At which strain along [100] under uniaxial stress does the volume per atom of HfSi2GeO8 (Pmmm) reach 9.81 Å³, within 0.01 Å³? This is answered with PBE calculations in VASP. The accessible settings are limited to 0, +1.2, +2.4 and +3.6 %, and no intermediate values can be run.

The search starts at +2.4 %, which gives 9.84 Å³.

So far the result is too high, and stretching a crystal usually gives it more volume. This points to +1.2 % as the next setting, which yields 9.81 Å³.

This is within the tolerance of the target, and the search ends.